At what strain along the line at right angles to a shortest lattice vector under uniaxial stress does the ionisation energy of ZrHfBr2N2 (single layer) reach 6.44 eV, to within 0.01 eV? This question is addressed here by calculations with LDA in GPAW. The set of settings at which calculations were possible is limited to 0, +1.5, +3 and +6 %.

The search begins at 0 %, where the value obtained is 6.40 eV. A value that is too low at an extreme setting leaves only one direction open. Accordingly, +3 % was examined next, and it gave 6.44 eV. This value meets the target of 6.44 eV within the tolerance, so no further runs are required.